Target: a band gap of 1.5 eV within 0.3 eV, among 9 crystals that contain oxygen. Each candidate was calculated individually with HSE06 using the unnamed plane-wave code. Prior to these calculations, the crystal structures were relaxed with r2SCAN+rVV10. Each candidate is listed below with its mean atomic mass, which was available before the search.

```
candidate	mean atomic mass (u)
NiO (rock salt)	37
AgCNO (Cm)	37
CO2 (P4_2/mnm)	15
NiPtO4 (P-3m1)	53
ZnMoO4 (C2/c)	38
CO2 (Cmce)	15
CdSnO2 (P-6m2)	66
WO2 (fluorite)	72
NiO2 (CdI2 type)	30
```

Among crystals that contain oxygen, a higher mean atomic mass has mostly gone with a smaller band gap in earlier results, and the selection was made accordingly.

Starting with CO2 (Cmce), the band gap comes out as 8.4 eV. This is above the target, so a crystal with a higher mean atomic mass was chosen next: NiPtO4, whose mean atomic mass is 53 u. It gives 1.3 eV. This crystal meets the criterion, and the search stops here.